Among 9 crystals of the CsCl type, we searched for one with a volume per atom of 26.9 Å³ to within 0.9 Å³. Each candidate was calculated in turn with BLYP+D4 as implemented in the unnamed plane-wave code.

For all candidates, the mean atomic mass is known in advance, as listed below.

```
candidate  mean atomic mass (u)
AlNi                         43
InPd                        111
TlBr                        142
CsI                         130
PbSe                        143
PbTe                        167
HfPd                        142
TiCo                         53
AlRu                         64
```

For crystals of the CsCl type, earlier results indicate that the volume per atom is mostly larger where the mean atomic mass is higher. The choice of candidates follows this trend. The first calculation, for HfPd, gave 18.6 Å³. The value was too low. The next candidate, PbTe, has a higher mean atomic mass of 167 u, and it gave 32.7 Å³. A straight line through the last two results puts the target at a mean atomic mass of about 157 u. Of the remaining candidates, PbSe comes nearest, at 143 u, and it gave 26.9 Å³. It is therefore the crystal that was looked for. The search required three runs.